## The effective hole mass of crystals of three elements and the choice of a crystal

Calculations with r2SCAN in VASP 6.6.1, one candidate at a time, are to find which of 13 crystals of three elements has an effective hole mass of 0.46 mₑ within 0.08 mₑ. Structural relaxation had been carried out separately, with rev-vdW-DF2.

For each candidate the minimum direct gap is known from earlier calculations and appears in the following table.

```
candidate         minimum direct gap (eV)
GeBi2Te4 (R-3m)                     0.725
W4SeS7 (P3m1)                       1.446
Ge4Te3S (Pm)                        0.394
Ge7SnSe8 (Cm)                       1.109
GeSnS2 (Pmc2_1)                     1.389
Ge3SnS4 (Pm)                        1.393
ZrHf2S6 (P-3m1)                     1.824
Sc4PbTe7 (P-3m1)                    1.131
GePbO2 (Cm)                         1.888
Ge3SnI8 (P3m1)                      1.865
In2Ge2O5 (P-3m1)                    0.663
Ge3SnO4 (Pm)                        1.910
BaSnO2 (Pma2)                       2.093
```

Among crystals of three elements, a larger minimum direct gap has mostly come with a larger effective hole mass in earlier results, which guides the selection. For GeSnS2, the first candidate, the effective hole mass comes out as 0.60 mₑ. Since the result lies above the target, the next candidate should have a smaller minimum direct gap. The choice is Sc4PbTe7 (1.131 eV), giving 0.44 mₑ. This is the crystal in question, and no further candidates need be examined.